For MgF2 (rutile), I want to know at which biaxial strain in the (001) plane the band gap equals 7.242 eV to within 0.010 eV. I run PySCF with PBE at a series of settings to find out. Before these calculations, the structures had been relaxed with PBEsol. I can only run calculations at the following settings: -3.6, -2.4, -1.2 and 0 %.

My first calculation was at 0 %. The result is 6.975 eV. First run: extreme setting, value too low. Remaining settings lie on one side. Run at -2.4 % gives 7.153 eV. On a linear estimate through the last two runs, the target lies at about -3.6 %. I used -3.6 %, the nearest available, and obtained 7.235 eV. With that, the target of 7.242 eV is met within the tolerance, after three runs in total.

Below is the full list of my runs up to this point, given in the order I ran them.

```json
[
  {"strain (%)": 0, "band gap (eV)": 6.975},
  {"strain (%)": -2.4, "band gap (eV)": 7.153},
  {"strain (%)": -3.6, "band gap (eV)": 7.235}
]
```